Here the task is to find, among 14 crystals that contain phosphorus, a crystal whose effective hole mass is 0.23 mₑ, with a tolerance of 0.03 mₑ. Each candidate is calculated separately with r2SCAN, running the unnamed code. From earlier calculations I already know the minimum direct gap of each candidate:

| candidate | structure | minimum direct gap (eV) |
|---|---|---|
| GeP2H5CI3 | Amm2 | 1.5 |
| Al6SbAs3P2 | P3m1 | 0.9 |
| AlGa2As2P | P3m1 | 1.6 |
| Ga5InP6 | P3m1 | 1.3 |
| Al2In4As5P | P3m1 | 0.8 |
| Ga3CuP2S2 | P-4m2 | 1.1 |
| CdSnAsP | I2_12_12_1 | 0.4 |
| SrCdSn2P4 | I-4 | 0.6 |
| Al3In2As2P3 | R3m | 1.5 |
| Al2AsP | R3m | 2.6 |
| Ga3CuP2Te2 | P-4m2 | 0.6 |
| Al3GaInP5 | R3m | 1.7 |
| AlGaBP3 | P3m1 | 1.4 |
| Li2CuPS4 | I-4 | 2.4 |

I rely on a pattern seen earlier for crystals that contain phosphorus: those with a larger minimum direct gap mostly show a larger effective hole mass.

1. My first choice is Al2AsP, with a result of 0.31 mₑ.
2. Since the value lies above the target, I choose a crystal with a smaller minimum direct gap. This is Li2CuPS4 (2.4 eV), which gives 1.38 mₑ.
3. This goes against the rule of thumb: Li2CuPS4 takes me further from the target. So the minimum direct gap is not the whole story, and I keep going. Since the value lies above the target, I choose a crystal with a smaller minimum direct gap. This is CdSnAsP (0.4 eV), which gives 0.08 mₑ.
4. The result is too low. The next candidate should have a larger minimum direct gap, so I take SrCdSn2P4, with 0.6 eV, and obtain 0.26 mₑ.

The result lies within the tolerance of the target, which makes this the crystal I wanted.